Calculations at the WC level in Quantum ESPRESSO were used to locate the biaxial strain in its plane at which SnPbO2 (single layer) attains a mean nearest-neighbour distance of 2.2701 Å, to within 0.0020 Å. Runs can be carried out only at 0, +1, +2 and +4 %, with no intermediate settings.

A first calculation at 0 % gives a value of 2.2603 Å. So far the value is too low. It is known that stretching a crystal usually moves its atoms apart, and the search therefore continues with +2 %, for which we obtain 2.2793 Å. According to a linear estimate from the last two runs, the target is reached at about +1.0 %. At +1 %, the closest available setting, we find 2.2697 Å. The value is within the tolerance, which ends the search.